### A search of crystals of three elements for a specified maximum zone-centre phonon frequency without LO shift

Which of 10 crystals of three elements has a maximum zone-centre phonon frequency without LO shift of 592.86 cm⁻¹, within 20.00 cm⁻¹? We calculated the maximum zone-centre phonon frequency without LO shift with MACE-MPA-0+D3(BJ) in MACE, one candidate at a time. The following table gives the bulk modulus of the candidates, taken from earlier calculations.

```
candidate  structure  bulk modulus (GPa)
SrCa2S3        P-3m1                  59
LiAuO         I4/mmm                  80
ZrGeO4        Pmn2_1                 201
GeC2O6            C2                 117
Mg2Zn5O7         R3m                 134
TiSnS4          P3m1                  46
Al6SbAs5        P3m1                  84
ScInO3        Pmn2_1                 158
LiBiO3          R-3c                 114
SiGe5N8          I-4                 196
```

Earlier results establish a tendency within crystals of three elements: those with a higher bulk modulus mostly have a higher maximum zone-centre phonon frequency without LO shift. The candidates were chosen with this in mind.

We began with ZrGeO4, for which the maximum zone-centre phonon frequency without LO shift is 750.92 cm⁻¹.

With the value above the target, the search moved to ScInO3, a crystal with a lower bulk modulus (158 GPa), which gives 627.67 cm⁻¹.

A straight line through the two most recent results meets the target at a bulk modulus near 146 GPa. The nearest remaining candidate, Mg2Zn5O7 with 134 GPa, gives 588.44 cm⁻¹.

This crystal thus satisfies the target of 592.86 cm⁻¹ within the tolerance and is the one sought.